**The density of TaIrO4 (P2_1/c) as a function of pressure: locating a target value**

We look for the pressure that brings the density of TaIrO4 (P2_1/c) to 12.44 g/cm³, allowing a tolerance of 0.03 g/cm³. The calculations use r2SCAN+D3(BJ)-ATM in the unnamed code. Calculations are available only at 0, 5, 10, 15 and 20 GPa, so the answer has to be one of these settings.

The search opens with a run at 0 GPa, which gives 11.84 g/cm³. At present the result is too low. We know that pressure raises the density, and this points towards 10 GPa. That setting gives 12.21 g/cm³. Fitting a straight line to the last two runs puts the target at about 16.2 GPa. We take 15 GPa, as close as we can get, and find 12.38 g/cm³. We are closer but not there yet. Going further, to 20 GPa, yields 12.54 g/cm³. The target of 12.44 g/cm³ lies between the results for 15 GPa and 20 GPa, which are neighbouring settings, but neither result is within the tolerance. The closer of the two is 15 GPa, at 12.38 g/cm³. A straight line between them would reach the target at about 16.9 GPa.